# Finding the biaxial strain in its plane that gives GeSe (single layer) a chosen minimum direct gap

We want the biaxial strain in its plane that brings the minimum direct gap of GeSe (single layer) to 1.312 eV, to within 0.020 eV. Calculations with PBE in GPAW 26.7.0 are used to find it. Only the settings -3, -1.5, 0, +1.5 and +3 % can be used for runs.

A first run at +1.5 % yields 1.228 eV.
Since the result is too low and a single point says nothing about the direction, we add a run at -1.5 %, which gives 1.105 eV.
From a straight line through the last two points, the target should lie near +3.5 %. The nearest setting we can use is +3 %, and it gives 1.325 eV.
With that, the target is reached within the tolerance and the workflow stops.